Goal for KSrCO3F (P-6m2): find the strain along [0001] under uniaxial stress at which its minimum direct gap reaches 4.14 eV, within 0.01 eV. We calculate this with PBEsol in the unnamed plane-wave code. The available settings are limited to 0, +1.5, +3 and +4.5 %, and the answer must be sought among these.

The first run, at 0 %, gives 4.19 eV.

Since the first run already used an extreme setting and its value was too high, the search can only move one way. +3 % is next and gives 4.10 eV.

From a straight line through the two latest results, the target should be near +1.7 %. At +1.5 %, the closest option, the result is 4.14 eV.

That meets the target: +1.5 % gives 4.14 eV, after three runs.